This search looks among 16 films with (110) faces for one whose electron affinity equals 3.89 eV, within 0.10 eV. Candidates are calculated one after the other with SCAN in VASP. Before these calculations, the structures had been relaxed with a different method, PBEsol. Before the search begins, the band gap of each candidate is taken from earlier calculations and listed in the table that follows.

```
candidate,crystal structure,film,band gap (eV)
PtSnS4(110),Imma,10.2 Å,0.82
InSb(110),zinc blende,13.9 Å,0.58
Zn5Te2S3(110),–,"10 Å, Te at the surface",1.51
In5Sb2As3(110),–,"11 Å, Sb at the surface",0.55
Hg5Te3Se2(110),–,"12 Å, Se at the surface",0.21
Sc2AlGaN4(110),P4/mmm,4.3 Å,0.70
GaCuTe2(110),–,"8 Å, Te at the surface",0.94
ZnS(110),–,"10 Å, S at the surface",2.96
ScAlGaN3(110),I4mm,8.6 Å,1.91
HfTiO4(110),I4_1md,4.7 Å,4.24
SrSnS2(110),–,"8 Å, Sn at the surface",1.22
MgWO4(110),I4_1/amd,4.8 Å,3.99
BaSrS2(110),–,"8 Å, Ba at the surface",2.57
GaSb(110),zinc blende,8.6 Å,0.56
AlSb(110),zinc blende,4.4 Å,1.55
SrCaS2(110),–,"8 Å, Ca at the surface",2.70
```

The choice of candidates is guided by earlier results for films with (110) faces: there, a larger band gap mostly comes with a smaller electron affinity.

The first crystal to be calculated is GaSb(110), and the result is 4.07 eV. Because the value is too high, the search turns to PtSnS4(110), which has a larger band gap (0.82 eV). The calculation gives 5.24 eV. The result for PtSnS4(110) moved away from the target, against the rule of thumb, so the band gap is not all that decides the outcome. The search continues. To bring the value down, the next candidate should have a larger band gap. The choice is SrCaS2(110), at 2.70 eV, which gives 2.13 eV. By a straight line through the two latest results, the target lies near a band gap of 1.64 eV. So next is AlSb(110), at 1.55 eV: 3.78 eV. From the last two points, a straight line predicts a band gap of roughly 1.47 eV. The nearest remaining crystal is Zn5Te2S3(110), with 1.51 eV. It yields 3.20 eV. Contrary to the rule of thumb, Zn5Te2S3(110) lies further from the target than the previous candidate. This shows that the band gap is not the only factor, and the search goes on. To bring the value up, the next candidate should have a smaller band gap. The choice is GaCuTe2(110), at 0.94 eV, which gives 3.91 eV. That meets the target of 3.89 eV within the tolerance, and the search stops after six runs.